The search covers 11 crystals of space group Cm. The goal is a longitudinal speed of sound of 7.4 km/s, within 0.1 km/s. Each candidate is calculated in turn with PET-OMat-S in UPET. For each candidate, the mean nearest-neighbour distance is already known from earlier calculations. The values follow.

| candidate | mean nearest-neighbour distance (Å) |
|---|---|
| SiGe8SnC2 | 2.225 |
| Zn2Cd6Se5S3 | 2.540 |
| NaLiSi4N6 | 1.805 |
| Al2Ga3Sb2As2P | 2.495 |
| TaNbBi2 | 2.882 |
| Si8GeSn3 | 2.441 |
| Sc4GaB2N7 | 1.816 |
| Ni7IrSi8 | 2.305 |
| Ge3Sn | 2.541 |
| Si5Sn2C3 | 2.032 |
| W3Mo2N5 | 2.168 |

Earlier results on crystals of space group Cm give a trend. Where the mean nearest-neighbour distance is larger, the longitudinal speed of sound is mostly lower. The choice of candidate follows it.

1. The first calculation, for SiGe8SnC2, gives 5.1 km/s.
2. This is below the target. A candidate with a smaller mean nearest-neighbour distance is needed, and Sc4GaB2N7 (1.816 Å) is chosen. It gives 7.4 km/s.

This crystal is the one sought. No further candidates need checking.